**Matching a set Fermi velocity for TiAl3 (I4/mmm) by varying the biaxial strain in the (001) plane**

The Fermi velocity of TiAl3 (I4/mmm) is calculated at several values of biaxial strain in the (001) plane with PBEsol in GPAW 26.7.0, until it reaches 4.89 ×10⁵ m/s to within 0.06 ×10⁵ m/s. The settings open to calculation are limited to -3, -1.5, 0, +1.5 and +3 %.

The search begins at 0 %, which gives 4.60 ×10⁵ m/s. This is too low, and a single run does not show which way to move, so a second run is made at -1.5 %. It gives 4.92 ×10⁵ m/s.

This lies within the tolerance, so the search ends here. By interpolation, a value of exactly 4.89 ×10⁵ m/s corresponds to about -1.36 %.